For SiC (R3m), the biaxial strain in the (0001) plane is varied until the in-plane stress lies within 0.9 GPa of 4.5 GPa. The in-plane stress at each setting is calculated with PBEsol in VASP 6.6.1. Runs are available only at -1.5, -0.75, +0.75 and +1.5 %.

Run 1 at +1.5 %: 8.7 GPa. The result so far is too high. Since more stretching needs more tensile stress, the next run uses -0.75 %, which gives -4.3 GPa. A straight line through the last two runs reaches the target at about +0.77 %. The nearest available setting, +0.75 %, gives 4.6 GPa. This meets the target of 4.5 GPa within the allowed deviation. No further runs are needed.

The complete set of runs, in the order they were made, appears in the table below.

```
strain (%)	in-plane stress (GPa)
1.5	8.7
-0.75	-4.3
0.75	4.6
```